For TiCo3Ru3Mo (P4mm), the pressure that gives a lattice parameter a of 3.657 Å, within 0.001 Å, is sought with PBEsol calculations in VASP. Available settings for runs: 0, 2, 4 and 6 GPa, and none in between.

Starting at 4 GPa gives 3.666 Å. The current value is too high. As pressure usually shortens the lattice parameters, the search steps to 6 GPa and obtains 3.657 Å. This is within tolerance of the target, 3.657 Å, and the search ends after two runs.